This section searches for the pressure at which MoTeS (R3m) has a band gap of 0.323 eV, within 0.010 eV. The runs use PBE+D2 in Quantum ESPRESSO. At present, the runs are limited to 0, 1, 2 and 4 GPa.

At 0 GPa, the starting run gives 0.393 eV. A first run at the edge of the range gave a value that was too high. Because settings remain on one side only, 2 GPa is tried next. It gives 0.298 eV. Since the results at 0 GPa and 2 GPa bracket the target, 1 GPa is tried next and gives 0.346 eV. Between 1 GPa and 2 GPa, two neighbouring settings, the results bracket 0.323 eV, but neither is within the tolerance. 1 GPa is the nearer of the pair and gives 0.346 eV. Drawing a straight line between the two results suggests that the target would be reached at about 1.5 GPa.

For reference, the runs described above appear in the following table in the sequence in which they were performed.

```
pressure (GPa)  band gap (eV)
0                       0.393
2                       0.298
1                       0.346
```